A crystal with a chosen formation energy among crystals of space group P4/mmm that contain tin

To identify which of 10 crystals of space group P4/mmm that contain tin has a formation energy of −0.41 eV/atom within 0.08 eV/atom, we calculate the candidates one at a time with PBEsol in the unnamed plane-wave code.

Earlier calculations report the volume per atom of all candidates, and the table below summarises these values.

| candidate | volume per atom (Å³) |
|---|---|
| GeSnS2 | 21.488 |
| ZrSnPb2O6 | 13.863 |
| InAg6Sn | 17.973 |
| NiIrSn4 | 20.511 |
| Al7Sn | 17.613 |
| NiPt2Sn | 14.956 |
| Nb2SnPb3O9 | 13.322 |
| TiSnPb2O6 | 12.789 |
| SrTa2SnO6 | 13.013 |
| HfSnPb2O6 | 13.745 |

In earlier results for crystals of space group P4/mmm that contain tin, the formation energy is mostly higher where the volume per atom is larger. This guides which candidate we examine next. The first candidate, Nb2SnPb3O9, gives −1.84 eV/atom. This is too low, so we turn to a crystal with a larger volume per atom: InAg6Sn, with 17.973 Å³, gives −0.04 eV/atom. A linear estimate from the last two points suggests a volume per atom near 17.017 Å³. The closest remaining candidate is Al7Sn, at 17.613 Å³, giving 0.07 eV/atom. With Al7Sn, the result moves the wrong way, against the rule of thumb. This means volume per atom does not account for everything, and we go on with the search. To bring the value down, we select NiPt2Sn, whose volume per atom of 14.956 Å³ is smaller, and obtain −0.38 eV/atom. This crystal therefore matches the target of −0.41 eV/atom, and the search stops after four runs.